Band gap of HfS2 (CdI2 type) as a function of biaxial strain in the plane normal to [001]

We want to know the biaxial strain in the plane normal to [001] at which HfS2 (CdI2 type) has a band gap of 0.67 eV, to within 0.02 eV. The runs below were done with PBEsol in the unnamed plane-wave code. Results can be looked up for the settings -3, -2.5, -2, -1, 0, +0.5, +1, +1.5, +2, +2.5 and +3 %, but not for any intermediate setting.

At 0 %, the first run gives 0.45 eV.

Too low. Since one point says nothing about the direction, we make a second run at +1 %, which gives 0.52 eV.

A linear estimate from the last two runs puts the target near +3.14 %. We use the closest available setting, +3 %, and get 0.67 eV.

The result lies within the tolerance, and no further runs are needed.